### Searching crystals of space group Amm2 for a target volume per atom

We search among 10 crystals of space group Amm2 for one with a volume per atom of 12.8 Å³ within 0.8 Å³, computing one candidate at a time with rev-vdW-DF2 in CP2K.

The candidates and their known mean atomic mass are:

```
candidate    mean atomic mass (u)
Al3GaSb4                       80
ScInN2                         47
Zr3HfO8                        48
CaTiO3                         27
Pb2SeS                        131
Ta2Ru3MoSi3                    94
AlBN2                          16
HgAsI2N                       109
Ca2GaIn                        66
Ca2GaSn                        67
```

Among crystals of space group Amm2, a higher mean atomic mass mostly goes with a larger volume per atom, according to earlier results. We use this to pick the next candidate.

For HgAsI2N, the first candidate, we obtain a volume per atom of 32.9 Å³. This is too high, so we take a crystal with a lower mean atomic mass next: CaTiO3, whose mean atomic mass is 27 u. It gives 11.7 Å³. The result lies below the target. We move to a higher mean atomic mass and choose ScInN2 (47 u), which yields 12.3 Å³. This crystal matches the target of 12.8 Å³, and the search stops after three runs.